Among 12 crystals that contain lead, one with a volume per atom of 25.4 Å³ (tolerance 0.6 Å³) is wanted. Candidates are calculated singly with LDA in SIESTA.

The mean atomic mass is available for each candidate beforehand:

| candidate | structure | mean atomic mass (u) |
|---|---|---|
| ZnPbSbAs | I2_12_12_1 | 117.32 |
| SnPb4Te3S2 | C2/m | 139.44 |
| SrPbSe2 | R-3m | 113.19 |
| SrIrPb2O6 | Fm-3m | 79.02 |
| Ba2PbBi2 | Cmc2_1 | 179.96 |
| ZrHfPb2O6 | R3m | 78.01 |
| Mg2PbP2 | P-4m2 | 63.55 |
| MgPb2S3 | Pmn2_1 | 89.15 |
| PdPb2 | I4/mcm | 173.61 |
| Pb3SeS2 | P-3m1 | 127.45 |
| SnPbPBr | P2/m | 109.20 |
| TaSnPbC | P3m1 | 129.72 |

For crystals that contain lead, earlier results link a higher mean atomic mass to a larger volume per atom in most cases. This trend guides which candidate is tried next.

Starting with ZrHfPb2O6, we obtain a volume per atom of 14.0 Å³. That is too low, so a crystal with a higher mean atomic mass comes next: PdPb2, with a mean atomic mass of 173.61 u. It gives 22.6 Å³. Below the target, so the search turns to a higher mean atomic mass. Ba2PbBi2, at 179.96 u, yields 38.3 Å³. The search ends here without a match. The results so far and the search rule put the wanted crystal at a mean atomic mass between 173.61 u and 179.96 u, but none of the untried candidates falls in that range. The closest result was that of PdPb2, at 22.6 Å³.